Picking a crystal by mean nearest-neighbour distance from among crystals that contain germanium

Which of these 10 crystals that contain germanium has a mean nearest-neighbour distance of 1.95 Å? We accept anything within 0.03 Å and check candidates one by one with PET-OMat-S calculations in UPET.

Here is the mean atomic mass of each candidate, known before the search starts.

```
candidate          mean atomic mass (u)
Pt2Ge (Pnma)                      154.3
Si3Ge3C2 (R3m)                     40.8
Si10GePb (Cm)                      46.7
CdCuGe2P4 (I-4)                    55.6
GdCr2Ge2 (I4/mmm)                  81.3
MgZnGa2Ge2 (P3m1)                  62.4
Cu2Ge (P-62m)                      66.6
CsGeI3 (R3m)                      117.2
KGeAsCl2 (P-6m2)                   51.5
SiGeO4 (C222_1)                    27.5
```

For crystals that contain germanium, earlier results suggest that a higher mean atomic mass mostly goes with a larger mean nearest-neighbour distance. That tells us which candidate to try.

The first candidate is SiGeO4, which gives 1.66 Å.

With the value below the target, CdCuGe2P4 is tried next for its higher mean atomic mass of 55.6 u. The result is 2.35 Å.

Linearly, the last two results point to a mean atomic mass near 39.3 u. The closest candidate still open is Si3Ge3C2 at 40.8 u, which gives 2.12 Å.

One thing to write down before we move on: this search finished without a hit. The rule we searched by and the numbers so far both point to a mean atomic mass between 27.5 u and 40.8 u, yet none of the candidates left untried has one in that range. Of everything we ran, Si3Ge3C2 came closest, at 2.12 Å.